# Debye temperature among crystals that contain nickel

To find which of 11 crystals that contain nickel came to a Debye temperature of 424 K, within 5 K, candidates were calculated singly in MACE with MACE-MPA-0.

Earlier calculations had given the volume per atom for each candidate, listed in the table below.

| candidate | volume per atom (Å³) |
|---|---|
| NiPdGe2 (P2_1/m) | 15.15 |
| NiPt3Si4 (I4mm) | 13.82 |
| Al5Ni2Pt2Ir (Cm) | 14.83 |
| Co2NiIr (P3m1) | 12.12 |
| NiPdIr2Si3Ge (Pm) | 14.39 |
| Hf2MnNi (P4/mmm) | 15.85 |
| TiNiS2 (Imm2) | 14.85 |
| In2Ni (I4/mcm) | 18.89 |
| Al5Ni2CuPtIr (Cm) | 14.41 |
| Co2Ni2RuSi10 (R3m) | 13.54 |
| NiPd3Ge4 (Pm) | 15.80 |

The choice of candidates followed earlier results for crystals that contain nickel, in which a larger volume per atom mostly came with a lower Debye temperature.

First, Co2Ni2RuSi10 was taken, giving a Debye temperature of 418 K.

To raise the value, Co2NiIr was calculated next, its volume per atom being 12.12 Å³ and thus smaller. The result was 423 K.

The crystal therefore met the requirement, and the search stopped here.